At which biaxial strain in the (0001) plane does the band gap of Al2SeS (P-6m2) come to 1.183 eV, within 0.007 eV? PBE+D3(BJ) calculations in VASP were used to find out. The available runs covered 0, +0.75, +1.5 and +2.25 %, and nothing in between or beyond.

A first calculation at 0 % returned 1.282 eV. Since the first run was already at the limit of the range and gave too high a value, the remaining settings all lay in one direction. +0.75 % was selected next. Result: 1.235 eV. A linear estimate from the last two results put the target at about +1.58 %. The run was made at +1.5 %, the closest setting, and gave 1.188 eV. At +1.5 %, the value of 1.188 eV was within tolerance, and the search ended after three runs.